We searched for the pressure that brought the lattice parameter a of NbAl2 (I4/mmm) to 3.09 Å, to within 0.01 Å, using PET-OMAD-S calculations in UPET. Only a fixed set of settings was available for the simulations: 0, 3, 6 and 9 GPa.

The search began at 0 GPa, which gave 3.16 Å.

The value so far was too high. Since pressure usually shortens the lattice parameters, the next run used 3 GPa, which gave 3.13 Å.

Drawing a straight line through the two latest results suggested about 7.0 GPa. The nearest setting, 6 GPa, gave 3.11 Å.

A straight line through the last two runs reached the target at about 9.0 GPa. The nearest available setting was 9 GPa, which gave 3.09 Å.

The value was within the tolerance of the target, which ended the search after four runs.

The following table gathers the runs described so far, from first to last.

```json
[
  {"pressure (GPa)": 0, "a (Å)": 3.16},
  {"pressure (GPa)": 3, "a (Å)": 3.13},
  {"pressure (GPa)": 6, "a (Å)": 3.11},
  {"pressure (GPa)": 9, "a (Å)": 3.09}
]
```